### A target refractive index among crystals of three elements

The task is to find, among 11 crystals of three elements, a crystal whose refractive index is 2.477 to within 0.030. Candidates are computed one by one with PBEsol in the unnamed code.

We already have the band gap for each candidate from previous calculations:

```
candidate	structure	band gap (eV)
CrPb2O5	C2/m	1.6
HfTiO4	P4/mmm	1.4
Sr2TiO4	I4/mmm	2.0
Al6PN5	P31m	3.1
HfGe3O8	P-42m	1.7
ScAlO3	Cm	3.2
LiGaSe2	I-42d	2.1
GaHO2	Pmn2_1	3.4
Al7GaAs8	P-4m2	1.3
Lu3NbO7	Pnma	2.8
LiInSe2	I-42d	1.6
```

We choose with a rule drawn from earlier results for crystals of three elements: a larger band gap mostly means a lower refractive index.

We calculate GaHO2 first and obtain 2.005.

The value is below the target, so we turn to a crystal with a smaller band gap. For LiGaSe2, at 2.1 eV, the result is 2.449.

This result is within the tolerance of the target value, so the search stops, having needed two runs.